**Search over pressure for the target product of resistivity and mean free path of TiN (rock salt)**

This search looks for the pressure at which the product of resistivity and mean free path of TiN (rock salt) comes to 5.921 ×10⁻¹⁶ Ω m², within 0.007 ×10⁻¹⁶ Ω m², using PBEsol in Quantum ESPRESSO 7.5. The search is limited to the settings 0, 3, 6 and 12 GPa.

At 0 GPa, the first calculation yields 5.962 ×10⁻¹⁶ Ω m². Because the first run already sits at an extreme setting and its value is too high, the search can only move in one direction. The next run takes 6 GPa and yields 5.887 ×10⁻¹⁶ Ω m². From a linear estimate on the last two points, the target lies at about 3.3 GPa. The run at the nearest setting, 3 GPa, gives 5.924 ×10⁻¹⁶ Ω m². The result matches the target of 5.921 ×10⁻¹⁶ Ω m² within the tolerance, and the search stops after three runs.